Here we search for the number of layers that brings the band gap of GeS (Pnma) to 1.41 eV within 0.02 eV, using rev-vdW-DF2 in Quantum ESPRESSO. We can only run the calculation at the following settings: 1, 2, 3 and 4 layers.

We start at 4 layers and obtain 1.27 eV.

The first run used a setting at one end of the range, and its value came out too low. That leaves only settings on one side, so the next run uses 2 layers, which gives 1.40 eV. That is within the tolerance, and the search ends here.